The volume per atom of TaVH (Cm) should come to 10.951 Å³, within 0.010 Å³. The question is which biaxial strain in the (001) plane achieves this, and PBEsol calculations in CP2K settle it. The calculations could be run only at -3, -2, -1 and 0 %.

We start at −2 %. The result is 10.862 Å³. A known effect guides the next step: stretching a crystal usually gives it more volume. The value so far is too low. So the search moves to −1 %. That run gives 10.957 Å³. That counts as a match for 10.951 Å³. The search stops after two runs.